## Adjustment of biaxial strain in the (001) plane to obtain a given strain normal to the plane in LaPd2As2 (I4/mmm)

The aim is to find the biaxial strain in the (001) plane for which LaPd2As2 (I4/mmm) has a strain normal to the plane of 2.62 %, to within 0.20 %. Calculations with LDA, carried out in the unnamed plane-wave code, serve this purpose. For this purpose, computations are limited to the values -2, -1, +1 and +2 %.

A first calculation is carried out at +2 % and returns −2.37 %. The result so far is too low. The relation that a crystal that is stretched in a plane usually gets thinner across it determines the side on which the search continues, and the calculation at −1 % yields 1.27 %. A straight line fitted to the last two values meets the target at approximately −2.1 %. The run at −2 %, the setting closest to this estimate, returns 2.62 %. This agrees with the target within the tolerance, so no further calculation is required.